### Finding the biaxial strain in the (110) plane that gives AlSb (zinc blende) a chosen volume per atom

Using PBEsol in Quantum ESPRESSO, I searched for the biaxial strain in the (110) plane at which AlSb (zinc blende) has a volume per atom of 28.6 Å³, with a tolerance of 0.1 Å³. Only a fixed set of settings was available for the calculations, namely -3, -1.5, 0, +1.5 and +3 %, so the answer has to be one of these.

A first run was made at 0 %, and the result is 29.2 Å³. It is known that stretching a crystal usually gives it more volume. As the result up to this point was too high, this pointed towards -1.5 %, which gave 28.6 Å³. This is close enough to 28.6 Å³ to meet the tolerance, and so the search ended.